The question is at which biaxial strain in the (111) plane the density of BaTaO3 (cubic perovskite) reaches 8.90 g/cm³, within 0.02 g/cm³. I answered it with PBEsol calculations in Quantum ESPRESSO. The runs are limited to -2, -1, 0, +1 and +2 %.

At 0 %, the first result is 8.98 g/cm³. The current value is too high. The relevant fact here is that stretching a crystal usually lowers its density. Following it, the next setting is +1 %. That run gives 8.89 g/cm³. That is close enough to the target of 8.90 g/cm³, and I stopped there. An interpolation between the runs places exactly 8.90 g/cm³ near +0.89 %.